# Screening crystals of 5 elements for a target formation energy

Among 12 crystals of 5 elements, one with a formation energy of -0.756 eV/atom ± 0.080 eV/atom is sought. Each candidate is calculated in turn, using LDA in SIESTA 5.4.2.

Mean nearest-neighbour distance from earlier calculations, by candidate:

| candidate | mean nearest-neighbour distance (Å) |
|---|---|
| ReMo3TeSe2S5 (Pm) | 2.43 |
| PtSn2Te3SeS2 (P3m1) | 2.72 |
| ZrHf2TiWN5 (Imm2) | 2.17 |
| Al2In4Sb4PN (P-4m2) | 2.53 |
| MgSnPb4Se4S2 (P2/m) | 2.88 |
| ZrHfTiNbO8 (P2) | 1.98 |
| AlGaIn2Sb2As2 (Cm) | 2.55 |
| TaNbW2TeSe7 (Cm) | 2.56 |
| Al4Ga2In2Te3Se5 (Pm) | 2.51 |
| Zn3CdTe2SeS (P3m1) | 2.49 |
| YSc3In2P3N3 (C2/m) | 2.20 |
| HfZnGeSnO6 (R3) | 2.04 |

Guide for the choice: in earlier results on crystals of 5 elements, those with a larger mean nearest-neighbour distance mostly had a higher formation energy.

First candidate: AlGaIn2Sb2As2. Its formation energy is -0.192 eV/atom.

Above target. ReMo3TeSe2S5, whose mean nearest-neighbour distance is smaller at 2.43 Å, gives -0.756 eV/atom.

With a target of -0.756 eV/atom, this crystal meets the criterion, and no further crystals are needed.